We are given 10 crystals that contain strontium and need one with a Debye temperature of 491 K, to within 10 K. Candidates are calculated one by one using r2SCAN in VASP. Before starting, we collect the mean nearest-neighbour distance of each candidate from earlier calculations in a table.

```
candidate                 mean nearest-neighbour distance (Å)
SrO (P6_3/mmc)                                           2.47
SrBr2 (fluorite)                                         3.21
K5Sr2P3 (I4/mmm)                                         3.29
SrPb2 (CdI2 type)                                        3.19
SrWO3 (cubic perovskite)                                 2.16
Sr2FeRuO6 (Fm-3m)                                        2.12
SrCuO2 (P4/mmm)                                          2.12
SrMgSi (P4/nmm)                                          2.97
Sr6Si2SO (C2/m)                                          2.72
SrH2 (Pnma)                                              2.47
```

To guide the choice, we use a trend from earlier results for crystals that contain strontium: those with a larger mean nearest-neighbour distance mostly have a lower Debye temperature.

The first candidate is SrMgSi, whose Debye temperature comes out as 377 K.

Too low, then. Next is SrO, whose mean nearest-neighbour distance of 2.47 Å is smaller, and it yields 303 K.

Against the rule of thumb, the result for SrO moved away from the target, so mean nearest-neighbour distance is not all that counts. The search continues. As the value falls short of the target, the next candidate should have a smaller mean nearest-neighbour distance. This is SrCuO2, at 2.12 Å, which gives 496 K.

Since this crystal meets the target, the search is complete after three runs.